I wanted to find the pressure at which Ca (fcc) has a lattice parameter a of 5.3566 Å (tolerance 0.0300 Å), so I ran VASP with PBE at several settings. Of all the settings, only 0, 2, 4 and 8 GPa are open to me for runs.

I began with 0 GPa, which gave 5.5261 Å. The last result was too high, and since pressure usually shortens the lattice parameters, 2 GPa was the sensible next setting. That run gave 5.3487 Å. That falls within the tolerance, so I did not need further runs. It took two runs in all.